Which of 10 crystals that contain titanium has a maximum zone-centre phonon frequency without LO shift of 1131.1 cm⁻¹, within 20.0 cm⁻¹? The maximum zone-centre phonon frequency without LO shift is calculated with PBEsol in the unnamed code for one candidate at a time. The mean nearest-neighbour distance of every candidate is known from previous calculations and is collected in the following table.

\begin{tabular}{lrr}
\hline
candidate & structure & mean nearest-neighbour distance (Å) \\
\hline
Zr2TiSn3O9 & Amm2 & 2.00 \\
Ti3Al2RuN2 & P3m1 & 2.23 \\
ZrTi3N2 & Amm2 & 2.09 \\
Ti2SiGe & Cmmm & 2.59 \\
TiC2 & P6/mmm & 1.83 \\
Mg2HfTiO6 & P4/mmm & 2.10 \\
ZrTi2VSi4 & Pmm2 & 2.56 \\
TiAl5Rh & P4/mmm & 2.57 \\
ZrTiPb2O6 & Fm-3m & 2.14 \\
TiVMo2N4 & P3m1 & 2.10 \\
\hline
\end{tabular}

Among crystals that contain titanium, a larger mean nearest-neighbour distance has mostly gone together with a lower maximum zone-centre phonon frequency without LO shift in earlier results, and the choice of candidates follows this trend.

First, ZrTi2VSi4 is calculated. Its maximum zone-centre phonon frequency without LO shift comes out as 418.6 cm⁻¹. The value falls short of the target, so the search moves to a smaller mean nearest-neighbour distance, taking TiC2 (1.83 Å). Its result is 1135.9 cm⁻¹. This crystal is therefore the one sought, and the search ends.